Task: find the biaxial strain in its plane at which the electron affinity of InI (single layer) reaches 2.62 eV within 0.01 eV, using PBEsol calculations in SIESTA. Runs are possible only at -1.6, -0.8, 0, +0.8 and +1.6 %.

The run at 0 % comes out at 2.67 eV. Too high, and one run shows no direction, so a second run follows at -0.8 %: 2.62 eV. -0.8 % meets the target with 2.62 eV. Total: two runs.